## Setting the mean nearest-neighbour distance of Ga2InP3 (P3m1) through the biaxial strain in the (0001) plane

For Ga2InP3 (P3m1), a mean nearest-neighbour distance of 2.3707 Å is wanted, within 0.0006 Å. The biaxial strain in the (0001) plane that gives it is found from PET-OMAD-S calculations in UPET. No settings other than -2.25, -1.5, -0.75 and 0 % can be used for the runs.

At 0 %, a first value of 2.3827 Å is obtained. The present value is too high. The side to search is set by a known relation: stretching a crystal usually moves its atoms apart. Accordingly −0.75 % is used. It yields 2.3788 Å.

From a linear estimate, the target is expected near −2.31 %. So −2.25 % is used, as the closest setting. The result is 2.3705 Å. This is within the tolerance, and the search ends.